**Selecting from crystals of space group Pm that contain sulfur by formation energy**

The question is this. Which of 15 crystals of space group Pm that contain sulfur has a formation energy of -0.2203 eV/atom, within 0.0500 eV/atom? The formation energy is calculated for one candidate at a time, with PBEsol in Quantum ESPRESSO.

Each candidate's mean nearest-neighbour distance is available from earlier calculations. These values appear in the table that follows.

| candidate | mean nearest-neighbour distance (Å) |
|---|---|
| TiNbV2S8 | 2.2800 |
| Cd4Te2SeS | 2.6287 |
| Ba3PbS4O12 | 1.7645 |
| Cd4Hg4SeS7 | 2.5398 |
| Li4Cd2GeSnS8 | 2.3518 |
| BaPb3S4O12 | 1.7451 |
| Mg4TeSe2S | 2.5336 |
| Hg4TeSe2S | 2.6180 |
| Zn4TeSe2S | 2.4001 |
| Mn4S5O3 | 2.0532 |
| Zn2Cd4Se3S3 | 2.4647 |
| Zn4SeS3 | 2.3298 |
| ZnHgS2O8 | 1.5958 |
| Nb2AlCoS2 | 2.3114 |
| TaVS5 | 2.2815 |

Earlier results for crystals of space group Pm that contain sulfur show a pattern. Those with a larger mean nearest-neighbour distance mostly have a higher formation energy. This guides the choice of candidates.

We begin with Zn4SeS3. The result is -0.7746 eV/atom. Too low. We move to a larger mean nearest-neighbour distance and select Hg4TeSe2S, with 2.6180 Å. There the value is -0.1480 eV/atom. The result lies above the target. We therefore turn to a crystal with a smaller mean nearest-neighbour distance: Cd4Hg4SeS7, at 2.5398 Å. Its value is -0.3966 eV/atom. This search closes without a result after three runs. Its guiding rule and the values found so far point to a mean nearest-neighbour distance above 2.5398 Å and below 2.6180 Å. No candidate left untried lies in that window. The best approach was -0.1480 eV/atom, for Hg4TeSe2S.